We seek the strain along a shortest lattice vector under uniaxial stress at which HfS2 (single layer) has a band gap of 1.25 eV (tolerance 0.01 eV). The band gap is calculated with PBE, using ABINIT 10.8.3. Only -2, -1, 0, +1 and +2 % may be used as settings for the runs.

At 0 % the result is 1.34 eV. Since the result exceeds the target and one run gives no direction, we next try −1 % and obtain 1.25 eV. This is within the tolerance of the target, so the search ends here.